Target: mean nearest-neighbour distance of 2.777 Å (tolerance 0.020 Å). Candidates: 13 crystals of space group Pmm2. Method: optB86b-vdW, VASP 6.6.1, one candidate per run. The candidates and their known mean atomic mass:

```
candidate,mean atomic mass (u)
CoPtW2,155.4
Ga2Cd3Pt3,132.7
AgIrW2,166.9
Sr2TiSnO6,43.8
TaCd2SbAs4,103.4
TiNbCu2,67.0
TaW2MoS8,75.1
TiVCu2,56.5
Ca2TiSnO6,34.3
Fe3CoNi5Pt3,92.1
ZrHfTi2N4,52.7
NbCd2SbAs4,92.4
TiTaCu2,89.0
```

Earlier results for crystals of space group Pmm2 show that those with a higher mean atomic mass mostly have a larger mean nearest-neighbour distance. This guides the choice of candidates.

For Ca2TiSnO6, the first candidate, the calculation gives 2.024 Å. The result falls short of the target. The next choice, AgIrW2, has a higher mean atomic mass of 166.9 u and gives 2.767 Å. This is the crystal being searched for, and the search ends.